Search over pressure for Al3Pt2 (P-3m1). Goal: density = 10.88 g/cm³ within 0.05 g/cm³. Runs: PBEsol, the unnamed code. Runs are available only at 0, 5, 10 and 20 GPa.

Start at 0 GPa. Result: 9.86 g/cm³. 10 GPa was chosen next because pressure raises the density and the value so far is too low. It gives 10.40 g/cm³.

Estimate by straight line: 18.9 GPa. Next run at 20 GPa: 10.86 g/cm³. The result is close enough to 10.88 g/cm³. Search ends.